Finding a crystal with a chosen shear modulus among crystals that contain sulfur

This entry searches 10 crystals that contain sulfur for a shear modulus of 19.2 GPa. A deviation of 1.0 GPa is accepted. Each candidate is calculated in turn with SevenNet-0 in SevenNet. Earlier calculations provide the formation energy for all candidates. The table gives them.

```
candidate   structure  formation energy (eV/atom)
Zn2Cd2SeS3        R3m                       -0.68
CuSbSO            R3m                       -0.50
PbSO4          Pmn2_1                       -1.49
Mn2TeS           C2/m                       -0.24
V4FeS8          F-43m                       -0.85
Li2VNiS4         C2/m                       -0.85
Rb2Cu3S4         Fmmm                       -0.49
Ga2Se2S            Cm                       -0.61
ZnAg2PbS4       I-42m                       -0.26
TiCdSO2        P4/mmm                       -1.72
```

Earlier results for crystals that contain sulfur show a trend. Those with a higher formation energy mostly have a lower shear modulus. This guides the choice of candidate.

First, CuSbSO is calculated. It gives 8.3 GPa. The result falls short. Next comes V4FeS8, with a lower formation energy of -0.85 eV/atom. The calculation gives 33.7 GPa. The linear estimate from the last two results is a formation energy of roughly -0.65 eV/atom. Zn2Cd2SeS3, with -0.68 eV/atom, is the closest of those left, and its result is 19.1 GPa. The crystal matches the target within the tolerance. No further candidates are needed.